# Which of the crystals of space group C2/m has the wanted mean nearest-neighbour distance

Among 12 crystals of space group C2/m, I looked for one with a mean nearest-neighbour distance of 1.974 Å, within 0.040 Å. I calculated the mean nearest-neighbour distance with PBE in VASP, one candidate at a time. The table below gives the known mean atomic mass of every candidate.

| candidate | mean atomic mass (u) |
|---|---|
| Al13Os4 | 65.4 |
| NaAg4Br5 | 85.4 |
| YTaPb2S6 | 87.7 |
| Ta2NbAl9 | 58.1 |
| La4Y2O9 | 58.5 |
| HfW2Si6 | 79.4 |
| ZrTiH4 | 23.9 |
| LuAlS3 | 59.6 |
| Cd5HgTe6 | 127.4 |
| SiGe4PbN8 | 45.6 |
| NaZr2CoCl11 | 43.6 |
| CrFe3 | 54.9 |

I chose candidates using a trend from earlier results for crystals of space group C2/m. Within this group, a higher mean atomic mass is mostly accompanied by a larger mean nearest-neighbour distance.

I started with NaAg4Br5, whose mean nearest-neighbour distance came out as 2.912 Å. Since the result was too high, the next candidate needed a lower mean atomic mass. I chose ZrTiH4, with 23.9 u, and got 1.954 Å. ZrTiH4 gives 1.954 Å, close enough to 1.974 Å. In total I needed two runs.